# Target density of ZrHf2TiN4 (Cm) reached through the biaxial strain in the (010) plane

For ZrHf2TiN4 (Cm), the biaxial strain in the (010) plane giving a density of 10.00 g/cm³ (within 0.04 g/cm³) is determined by a series of PET-OMAD-S runs in UPET. No settings other than -3, -1.5, 0, +1.5 and +3 % were considered in the runs.

At 0 %, the first run yields 10.42 g/cm³.

It is known that stretching a crystal usually lowers its density. As the current value is too high, +3 % is run next and gives 10.02 g/cm³.

The target is thus met within the tolerance after two runs.